### Target volume per atom for Cd4TeSe2S (P3m1): scan of biaxial strain in the (0001) plane

At which biaxial strain in the (0001) plane does the volume per atom of Cd4TeSe2S (P3m1) reach 29.24 Å³ within 0.05 Å³? Determined by calculations with r2SCAN in VASP 6.6.1. Runs are possible only at -1.5, -0.75, 0, +0.75 and +1.5 %.

At +1.5 % the value is 30.01 Å³. The result is too high, and stretching a crystal usually gives it more volume. The search therefore continues with 0 %, giving 29.52 Å³.

A straight line through the last two runs reaches the target at about -0.86 %. The nearest available setting, -0.75 %, gives 29.27 Å³. The search is complete after three runs, as this result lies within tolerance.

All runs, in the order made:

```
strain (%)  volume per atom (Å³)
1.5                        30.01
0                          29.52
-0.75                      29.27
```